Picking from crystals that contain tungsten a crystal with the right formation energy

Among 12 crystals that contain tungsten, the aim was to find one whose formation energy is −0.0850 eV/atom, give or take 0.0200 eV/atom. Each candidate was calculated in turn with PET-OMat-S, using UPET. Earlier calculations already give us the mean nearest-neighbour distance for every candidate, listed here:

```
candidate           mean nearest-neighbour distance (Å)
Ta2W2CN3 (P3m1)                                    2.20
NbWSi2 (Immm)                                      2.54
TaCoW (P3m1)                                       2.63
W3P (I-42m)                                        2.48
Cr4W3MoN8 (P-3m1)                                  2.09
NbAl6W (C2/m)                                      2.70
TiAl2Co4W (P4/mmm)                                 2.54
Cr2WMoN4 (Cm)                                      2.07
Ta4Co2WMo (P4/nmm)                                 2.73
TaW2Mo2C5 (P3m1)                                   2.20
W5Mo (Cmmm)                                        2.75
WSnTe8 (P422)                                      2.88
```

Past results for crystals that contain tungsten show the mean nearest-neighbour distance and formation energy rising together for the most part, with a larger mean nearest-neighbour distance generally meaning a higher formation energy. That shaped the order of the search.

NbAl6W was calculated first and gave a formation energy of −0.2807 eV/atom. That is too low, so the next candidate had a larger mean nearest-neighbour distance: W5Mo, at 2.75 Å. It gave −0.0030 eV/atom. Drawing a straight line through the two latest results gives about 2.74 Å for the mean nearest-neighbour distance. Ta4Co2WMo, at 2.73 Å, is the nearest of the remaining crystals, and its result was −0.0964 eV/atom. This crystal fits the target, so no further candidates needed checking.